The aim here is to find the biaxial strain in the (0001) plane at which ZrHfS4 (P-3m1) has a band gap of 0.72 eV, give or take 0.01 eV, using calculations with PBE+D3(BJ) in GPAW. Any answer has to come from a short list, since runs are available at 0, +1.5, +3 and +4.5 % and nowhere in between.

Starting at +4.5 %, we obtain 0.91 eV. The search began at an extreme setting, and the result came out too high. That leaves settings on one side only. Trying +1.5 % next gives 0.79 eV. A linear estimate from the last two runs points to roughly -0.3 %, so the next run is at 0 %, the nearest available, giving 0.71 eV. The result is within the tolerance, so the search finishes after three runs.